### Screening films that contain silicon for a given density of states near the Fermi level

Which of 8 films that contain silicon has a density of states near the Fermi level of 0.54 states/eV per atom, within 0.01 states/eV per atom? To answer this, the density of states near the Fermi level is computed with r2SCAN, using the unnamed plane-wave code, for one candidate at a time. Values of the mean nearest-neighbour distance for the candidates are known from earlier calculations and are collected below.

| candidate | crystal structure | film | mean nearest-neighbour distance (Å) |
|---|---|---|---|
| CuIr3Si2(100) | – | 8 Å, Cu at the surface | 2.4070 |
| Ni2SiGe(010) | Pmc2_1 | 11.5 Å | 2.2782 |
| ZrHfCo4Si4(010) | C2/m | 3.7 Å | 2.2987 |
| ThRhSi3(100) | I4mm | 6.4 Å | 2.5024 |
| NiPtSiGe(010) | P2_1/m | 5.3 Å | 2.3006 |
| ZrHfTi2Si4(100) | – | 10 Å, Hf at the surface | 2.5511 |
| Si2C(001) | Fd-3m | 10.1 Å | 1.9815 |
| Si3C(11-20) | R3m | 16.5 Å | 2.0018 |

Earlier results for films that contain silicon indicate that the mean nearest-neighbour distance and the density of states near the Fermi level mostly rise together. Candidates with a larger mean nearest-neighbour distance are therefore expected to have a higher density of states near the Fermi level.

The search begins with Ni2SiGe(010), and the calculation gives 0.49 states/eV per atom. Since the result is below the target, a crystal with a larger mean nearest-neighbour distance is chosen next. This is NiPtSiGe(010), whose mean nearest-neighbour distance is 2.3006 Å, and its result is 0.54 states/eV per atom. This crystal meets the target of 0.54 states/eV per atom within the tolerance, and the search ends after two runs.